We search 9 crystals of space group Cm for one with a minimum optical phonon frequency of 46.78 cm⁻¹, within 2.00 cm⁻¹. Each candidate is calculated in turn with SevenNet-l3i5+D3(BJ) in SevenNet 0.13.0. We already know the mean atomic mass of all candidates. It is listed here.

```
candidate	mean atomic mass (u)
Mg4TeSe3	57.7
Ga6SeS5	54.8
Sc3AlInN5	34.7
Al2GaIn3Sb6	99.9
Sc2AlGaSe6	66.0
Mg2ZnHgSe4	78.8
Sc2AlGaS6	37.9
Sc2AlGaO6	28.3
Bi2Sb2Te3Se3	128.1
```

In earlier results for crystals of space group Cm, a higher mean atomic mass usually came with a lower minimum optical phonon frequency. The search makes use of this.

Our first choice is Ga6SeS5, with a result of 54.96 cm⁻¹.

This is too high, so we go to a crystal with a higher mean atomic mass: Sc2AlGaSe6, whose mean atomic mass is 66.0 u. It gives 43.15 cm⁻¹.

From the last two results, a linear estimate suggests a mean atomic mass of about 62.6 u. We take Mg4TeSe3, the nearest remaining crystal at 57.7 u, and get 45.56 cm⁻¹.

So this is the crystal that matches the target of 46.78 cm⁻¹, and the search ends.